The aim is to determine at which biaxial strain in the (110) plane the Fermi velocity of Fe (bcc) reaches 4.160 ×10⁵ m/s, within 0.007 ×10⁵ m/s. This is addressed with calculations at the LDA level in GPAW. Calculations are available only at 0, +1, +2 and +3 %.

A first calculation at 0 % yields 4.256 ×10⁵ m/s.

A value that is too high at the very edge of the range leaves only one direction open. Accordingly, +2 % is tried next, with a result of 4.156 ×10⁵ m/s.

The result meets the target of 4.160 ×10⁵ m/s within the tolerance, so the search stops after two runs.